# Finding the biaxial strain in the (110) plane that gives AgPt3 (Cu3Au type) the wanted volume per atom

To find the biaxial strain in the (110) plane that gives AgPt3 (Cu3Au type) a volume per atom of 15.358 Å³ (within 0.010 Å³), I ran the unnamed code with PBEsol at several settings. The calculations can only be done at 0, +0.5, +1 and +1.5 %, so those are the values to pick from.

First I tried +1 %. The result was 15.447 Å³.

The value so far is too high. We know that stretching a crystal usually gives it more volume. So I tried 0 % next. It gives 15.285 Å³.

A straight line through the last two runs reaches the target at about +0.45 %. The nearest available setting is +0.5 %. It gave 15.363 Å³.

This lies within the tolerance of the target. The search took three runs.